For CsKH2F4 (I422), the biaxial strain in the (001) plane is to be found at which the strain normal to the plane comes to 0.6 % ± 0.1 %. Each setting is calculated with r2SCAN+D4 in VASP. Within this protocol, a run can be made at each of -1.5, -0.75, +0.75 and +1.5 %, and at no setting outside this list.

At +1.5 %, the starting point, the calculation gives −1.2 %. So far the result is too low. It is known that a crystal that is stretched in a plane usually gets thinner across it. The search therefore continues with −0.75 %, and the calculation returns 0.6 %. The deviation from the target is now within the tolerance. The search therefore ends after two runs.